## Screening silver-doped crystals by their change in volume per atom

Our question is which of 11 silver-doped crystals has a change in volume per atom equal to 1.36 %, within a tolerance of 0.10 %. We answer it by calculating one candidate at a time, with PET-MAD-S 1.6 in UPET. We start from earlier calculations, which provide the distance to the site's neighbours of each candidate. The following table summarizes them.

```json
[
  {"candidate": "LaAu", "crystal structure": "Cmcm", "defect": "Ag-doped, −0.5% biaxial strain in the (001) plane, cell of 24 atoms", "mean distance to neighbours (Å)": 3.1744},
  {"candidate": "Cd", "crystal structure": "hcp", "defect": "Ag-doped, cell of 36 atoms", "mean distance to neighbours (Å)": 3.0938},
  {"candidate": "GaCd2CuS4", "crystal structure": "I-42m", "defect": "Ag-doped, cell of 40 atoms", "mean distance to neighbours (Å)": 2.5510},
  {"candidate": "CdPb3Te4", "crystal structure": "R-3m", "defect": "Ag-doped, cell of 32 atoms", "mean distance to neighbours (Å)": 3.0875},
  {"candidate": "Al2CuRh", "crystal structure": "Pmm2", "defect": "Ag-doped, cell of 24 atoms", "mean distance to neighbours (Å)": 2.6720},
  {"candidate": "InCdSbS", "crystal structure": "R3m", "defect": "Ag-doped, cell of 28 atoms", "mean distance to neighbours (Å)": 2.6980},
  {"candidate": "Ti3In", "crystal structure": "P6_3/mmc", "defect": "Ag-doped, cell of 24 atoms", "mean distance to neighbours (Å)": 2.9101},
  {"candidate": "ThAl2Au2", "crystal structure": "P4/nmm", "defect": "Ag-doped, cell of 30 atoms", "mean distance to neighbours (Å)": 2.5978},
  {"candidate": "MgHgTe2", "crystal structure": "R3m", "defect": "Ag-doped, cell of 28 atoms", "mean distance to neighbours (Å)": 2.7750},
  {"candidate": "Mg3Sb2", "crystal structure": "P-3m1", "defect": "Ag-doped, cell of 30 atoms", "mean distance to neighbours (Å)": 2.9272},
  {"candidate": "Cu3SbTe4", "crystal structure": "I-42m", "defect": "Ag-doped, cell of 32 atoms", "mean distance to neighbours (Å)": 2.7399}
]
```

It helps to know a trend seen in earlier results for silver-doped crystals: a larger distance to the site's neighbours usually comes with a smaller change in volume per atom. We rely on this trend when picking candidates.

For the first run we choose Ag-doped MgHgTe2, and obtain −0.76 %.

The result falls short of the target. Following the rule of thumb, we move to a smaller distance to the site's neighbours and calculate Ag-doped GaCd2CuS4, whose distance to the site's neighbours is 2.5510 Å. The result is 1.42 %.

Its value matches the target of 1.36 % within the tolerance, so this crystal is the one we sought.